The aim was to find the biaxial strain in the (001) plane for which the minimum direct gap of SiO2 (C2/c) equals 5.530 eV to within 0.020 eV. To this end, PBEsol calculations were run with CP2K 2026.2. Structural relaxation had been performed with r2SCAN before the calculations reported here. Calculations can be performed only at the following settings: 0, +0.75, +1.5 and +2.25 %.

The first run, at 0 %, gave 5.762 eV. A value above the target was obtained in the first run, which used a setting at one end of the range. The search is therefore continued on the one remaining side, with +1.5 %. The result is 5.579 eV.

According to a straight line through the last two runs, the target lies at about +1.90 %. The closest setting available, +2.25 %, gave 5.479 eV. No setting reaches the target within the tolerance. The target of 5.530 eV lies between the results for the neighbouring settings +1.5 % and +2.25 %, but neither result is close enough. The closest is obtained with +1.5 %, at 5.579 eV. A straight line between the two results reaches the target at about +1.87 %.